Among 9 crystals that contain chlorine, we look for a band gap of 1.865 eV, within 0.080 eV. One candidate at a time, LDA calculations in SIESTA give the band gap. We start from the formation energy of each candidate, which earlier calculations provide. These values appear in the table below.

```
candidate	structure	formation energy (eV/atom)
AgBiSCl2	Cmcm	-0.84
GaCCl	P-3m1	-0.21
AlPd3Bi2Cl2	I-4m2	-0.55
CsRbInAgCl6	F-43m	-1.78
KIn2Cl3	Immm	-1.38
CuAu2Br2Cl	P3m1	-0.09
Mg4AsBr4Cl	P-6	-1.56
Sr3Ga2Cl2O5	I4/mmm	-2.85
NbPCl	R3m	-0.83
```

Among crystals that contain chlorine, a higher formation energy mostly goes with a smaller band gap, according to earlier results. This guides which candidate we try.

1. The first candidate is Mg4AsBr4Cl, and its band gap comes out as 2.022 eV.
2. Since the value is too high, we try AgBiSCl2, which has a higher formation energy (-0.84 eV/atom). It gives 0.910 eV.
3. From the last two points, a straight line gave about -1.46 eV/atom for the formation energy at the target. KIn2Cl3, with -1.38 eV/atom, was nearest among those left and gave 1.865 eV.

This crystal meets the target of 1.865 eV, so the search ends after three runs.